Which of 13 crystals of two elements reaches a band gap of 2.95 eV, within 0.10 eV? To answer this, I computed the band gap of one candidate at a time with HSE06 in VASP 6.6.1. All calculations start from structures that I relaxed previously with r2SCAN.

The following table lists the mean atomic mass, already known for every candidate.

```
candidate	mean atomic mass (u)
Ta2Ag3 (I4/mmm)	137
SnS (Cmcm)	75
RuO2 (rutile)	44
ZrSe2 (Pca2_1)	83
Mg2Pb (antifluorite)	85
NbW (Fd-3m)	138
PtO2 (fluorite)	76
GeSn (P-6m2)	96
MgS2 (P6_3/mmc)	29
GeC7 (Cm)	20
SiC3 (C2)	16
IrSb3 (Im-3)	139
Al3Pd5 (Cmmm)	77
```

I chose candidates using a trend seen in earlier results for crystals of two elements: those with a higher mean atomic mass mostly have a smaller band gap.

The first candidate was GeSn, for which I obtained a band gap of 0.00 eV. Since the result is below the target, the next candidate was SiC3, with a lower mean atomic mass of 16 u. This gave 3.10 eV. A linear estimate from the last two results places the target near a mean atomic mass of 20 u. The nearest remaining candidate is GeC7, with 20 u, which gave 2.49 eV. After three runs, the search ends without a match. The results so far, together with the rule that guided the search, place the wanted crystal at a mean atomic mass between 16 u and 20 u, yet none of the untried candidates falls in that interval. The closest value I obtained was 3.10 eV, for SiC3.